## Matching a required density within a set of crystals that contain tin

From 12 crystals that contain tin, a crystal is to be identified whose density is 3.6 g/cm³, within 0.2 g/cm³. The density is obtained one candidate at a time from PET-OMat-S calculations in UPET.

The mean atomic mass is known for every candidate and is given in the following table.

```
candidate            mean atomic mass (u)
Ni4Sn2BiSb (I4/mmm)                   100
SnPb3Se4 (Cmmm)                       132
Si2Sn (Cm)                             58
Si4Ge3SnC2 (Cm)                        47
SnO2 (P3_121)                          50
Si5Ge2Sn (Amm2)                        51
MnCu2SnSe4 (I-42m)                     77
Na2SnCl6 (Fm-3m)                       42
Si4SnC (P2/c)                          41
Si3Ge3Sn2 (R3m)                        67
MgSnSe3 (R-3)                          76
MnRh2Sn (Heusler)                      95
```

Since earlier results for crystals that contain tin show that a higher mean atomic mass mostly accompanies a higher density, this relation serves as a guide in choosing among the candidates.

For Si4Ge3SnC2, the first candidate, the calculation gives 4.5 g/cm³. The value is too high. Taking Si4SnC next, whose mean atomic mass is 41 u and thus lower, gives 3.7 g/cm³. This lies within the tolerance, and the crystal is accordingly the one sought.